**Finding the pressure that gives AlGaIn2N4 (P3m1) its target mean nearest-neighbour distance**

At which pressure does the mean nearest-neighbour distance of AlGaIn2N4 (P3m1) hit 1.963 Å, within 0.002 Å? We find out by running SevenNet-0+D3(BJ) calculations in SevenNet 0.13.0. The choice is restricted to the settings we can actually run, which are 0, 3, 6, 9 and 12 GPa.

Our first run is at 0 GPa. It comes out at 1.984 Å.

So far the result is too high. We know that pressure usually brings the atoms closer together, so that points to 3 GPa as the next setting. It gives 1.972 Å.

A linear estimate from the last two points puts the target near 5.2 GPa, so we run the closest setting, 6 GPa, and get 1.962 Å.

Good enough: it is inside the tolerance band around 1.963 Å, so no further runs are needed.

For reference, here are all the runs described above, in the order they were made:

| pressure (GPa) | mean nearest-neighbour distance (Å) |
|---|---|
| 0 | 1.984 |
| 3 | 1.972 |
| 6 | 1.962 |